Using GPAW 26.7.0 with HSE06@PBE, the minimum direct gap is calculated for one of 13 crystals of space group C2/m that contain oxygen after another, until one comes within 0.070 eV of 4.964 eV. Each crystal structure had first been relaxed with PBE, and these calculations build on that. For every candidate, the mean atomic mass is known in advance. Here it is:

<table>
<tr><th>candidate</th><th>mean atomic mass (u)</th></tr>
<tr><td>Hf3SnO8</td><td>65</td></tr>
<tr><td>ZnSiO3</td><td>28</td></tr>
<tr><td>Hf3SiO8</td><td>58</td></tr>
<tr><td>Ba4TaGaO8</td><td>66</td></tr>
<tr><td>Bi4AsBrO4</td><td>105</td></tr>
<tr><td>Na2CO3</td><td>18</td></tr>
<tr><td>LaMg2NbO6</td><td>38</td></tr>
<tr><td>KHf2BiO6</td><td>70</td></tr>
<tr><td>La2O3</td><td>65</td></tr>
<tr><td>NbAlO4</td><td>31</td></tr>
<tr><td>Mg2As2O7</td><td>28</td></tr>
<tr><td>Hf3GeO8</td><td>61</td></tr>
<tr><td>HfCdO3</td><td>68</td></tr>
</table>

The choice here is guided by earlier results for crystals of space group C2/m that contain oxygen, where a higher mean atomic mass has mostly come with a smaller minimum direct gap. The first candidate is La2O3, and its minimum direct gap comes out as 5.613 eV. Since the result is above the target, a crystal with a higher mean atomic mass comes next. KHf2BiO6, at 70 u, gives 4.396 eV. Too low. Moving to a lower mean atomic mass, the next choice is Ba4TaGaO8 (66 u), which yields 5.007 eV. The result falls within the tolerance, so this crystal is the answer and no more candidates need checking.